The aim is to find the share of Mg replaced by Zn at which Mg3Al2N4 (C2/c) has a band gap of 1.95 eV, to within 0.08 eV. The runs use PBE+D3 in Quantum ESPRESSO. Relaxation of the structures was done separately, with r2SCAN. Keep in mind that runs are restricted to 0, 16.7, 50, 83.3 and 100 %.

Run one is at 16.7 % and yields 2.51 eV. That is too high. One run alone does not tell which way to go, so the next is at 0 %. It gives 2.90 eV. The linear estimate from the last two runs is about 41 %. The closest available setting is 50 %, and it gives 1.95 eV. This meets the target, and we stop.

All runs described above, in the order they were made:

| share replaced (%) | band gap (eV) |
|---|---|
| 16.7 | 2.51 |
| 0 | 2.90 |
| 50 | 1.95 |